Among 11 crystals that contain oxygen, the one with a density of 7.802 g/cm³, within 0.100 g/cm³, was sought. The density was calculated for one candidate at a time at the BLYP level with SIESTA 5.4.2.

The following table gives the known mean atomic mass for each candidate.

\begin{tabular}{lrr}
\hline
candidate & structure & mean atomic mass (u) \\
\hline
InCuH2O2 & P-4m2 & 35.40 \\
MgTi2O5 & Cmcm & 25.00 \\
Zn5CdO6 & Cm & 44.61 \\
PbTiO3 & R3m & 60.61 \\
WO3 & P4/nmm & 57.96 \\
CoAgO2 & P6\_3mc & 49.70 \\
Ta2O5 & Cm & 63.13 \\
BaCaHf2O6 & P4/mmm & 63.04 \\
Ti2AlCuO6 & R3 & 28.23 \\
PbTiO3 & cubic perovskite & 60.61 \\
TaFePb2O6 & Fm-3m & 74.72 \\
\hline
\end{tabular}

Among crystals that contain oxygen, a higher mean atomic mass has been found in earlier results to go mostly with a higher density, and the selection was guided accordingly. A value of 6.516 g/cm³ was obtained for the first candidate, WO3. The value being below the target, the next candidate was TaFePb2O6, which has a higher mean atomic mass (74.72 u). It gave 9.068 g/cm³. A straight line through the last two results put the target at a mean atomic mass of about 66.41 u. Of the candidates left, Ta2O5 came nearest, at 63.13 u, and gave 7.734 g/cm³. Since this result lies within the tolerance, the search was concluded with this crystal.